I wanted to find the strain along [001] under uniaxial stress at which V2CuO6 (P-1) has a transverse strain of -0.392 % (tolerance 0.040 %), so I ran the unnamed code with HSE06 at several settings. I can't choose the setting freely. The runs can be done at -2, -1, +1 and +2 % and at no other values.

The first calculation was at -2 %. It came out at 0.386 %. The value so far was too high. Since a crystal that is stretched in one direction usually shrinks across it, I knew which side to go to, and the next run at -1 % gave 0.126 %. A linear estimate from the two latest runs gives about +1.0 %. The nearest available setting is +1 %, and there the result was -0.211 %. Following a straight line through the last two results, I expected the target near +2.1 %. So I tried +2 %, the nearest setting, and got -0.403 %. This meets the target of -0.392 % within the tolerance, and I ended the search after four runs.